## Pressure and the lattice parameter b of ZrSnSe4 (Cmmm)

At which pressure does the lattice parameter b of ZrSnSe4 (Cmmm) reach 8.932 Å, within 0.010 Å? Calculations with r2SCAN in VASP 6.6.1 answer this. The calculations can be done at 0, 1.5, 3, 4.5 and 6 GPa only.

The search begins at 0 GPa, with a result of 9.155 Å. The value so far is too high. It is known that pressure usually shortens the lattice parameters. The next run therefore used 3 GPa and gave 8.991 Å. By a linear estimate from the last two runs, the target lies near 4.1 GPa. The closest setting is 4.5 GPa. Its result is 8.927 Å. The value falls within the tolerance. The search took three runs in all.

The table shows the full set of runs in their original order.

| pressure (GPa) | b (Å) |
|---|---|
| 0 | 9.155 |
| 3 | 8.991 |
| 4.5 | 8.927 |